Which of the 11 crystals of space group R3m has a Young's modulus of 42.88 GPa, give or take 10.00 GPa? I checked one candidate at a time with PET-OMat-S calculations in UPET. For each candidate, the mean nearest-neighbour distance is known from previous calculations:

\begin{tabular}{lr}
\hline
candidate & mean nearest-neighbour distance (Å) \\
\hline
HgCdTe2 & 2.8760 \\
Si5Ge3Sn3C5 & 2.0917 \\
Al3Ga4N7 & 1.9271 \\
NaBiSeS & 2.9119 \\
MgZn3CdTe5 & 2.7093 \\
Mn2CoCuSb2 & 2.5323 \\
HfCrSiC & 2.2126 \\
Ga5As2P3 & 2.4075 \\
In5AsP4 & 2.5881 \\
ScAl2GaN4 & 2.1002 \\
ZrTiSiN & 2.2951 \\
\hline
\end{tabular}

Earlier results for crystals of space group R3m show that those with a larger mean nearest-neighbour distance mostly have a lower Young's modulus, so I used that to guide the choice.

The first candidate was HfCrSiC, and its Young's modulus came out as 137.61 GPa. Too high, so I picked Mn2CoCuSb2, whose mean nearest-neighbour distance of 2.5323 Å is larger. Its result was 118.70 GPa. To bring the value down, I chose MgZn3CdTe5, with a larger mean nearest-neighbour distance of 2.7093 Å, and it gave 43.39 GPa. This one fits, and the search ended after three runs.